This search looks among 16 crystals that contain gallium for a formation energy of -0.8068 eV/atom within 0.0700 eV/atom. Each candidate is calculated in turn with r2SCAN+D3(BJ) in the unnamed plane-wave code.

Listed here is mean nearest-neighbour distance for the candidates, as found in earlier calculations.

| candidate | mean nearest-neighbour distance (Å) |
|---|---|
| GaAgO2 (P4/mmm) | 2.05 |
| Al2GaAg3O6 (C2/m) | 1.97 |
| GaBP2 (Cm) | 2.07 |
| Al2Ga2GeSb2Te (C2) | 2.52 |
| AlGa2In3N6 (Cm) | 1.98 |
| AlGa2Au3Se3S3 (Cm) | 2.38 |
| GaInO3 (Cmc2_1) | 1.91 |
| GaIn3S4 (Pm) | 2.44 |
| GaCuTe2 (I-42d) | 2.57 |
| Al2Ga2SnO8 (C2/m) | 1.84 |
| AlGa2BN4 (Pmm2) | 1.69 |
| GaAsTeSe2 (R3m) | 2.66 |
| V2Ga (I4/mmm) | 2.55 |
| GaInCu2O4 (P-3m1) | 1.90 |
| AlGa2BP4 (Pmm2) | 2.10 |
| AlGa2As3 (P3m1) | 2.44 |

Among crystals that contain gallium, a larger mean nearest-neighbour distance has mostly gone with a higher formation energy in earlier results, and the choice here follows this.

Starting with GaAsTeSe2, the calculation gives -0.2858 eV/atom.

Too high. Next is GaIn3S4, whose mean nearest-neighbour distance of 2.44 Å is smaller, with a result of -0.7631 eV/atom.

Being within the tolerance, this crystal concludes the search.